This search looks for the thickness of a film with (0001) faces at which Al2O3 (R-3c) has a mean nearest-neighbour distance of 1.8048 Å, within 0.0030 Å. Each run uses SevenNet-l3i5 in SevenNet 0.13.0. Runs are available only at 4.3, 6.5, 8.7 and 10.8 Å.

Starting at 6.5 Å, the calculation gives 1.7910 Å. The result is too low. To learn the direction, a second run is made at 4.3 Å. It gives 1.7507 Å. The step went the wrong way, so the search turns back. The run at 8.7 Å gives 1.8046 Å. This value lies close enough to the target of 1.8048 Å. The search is complete.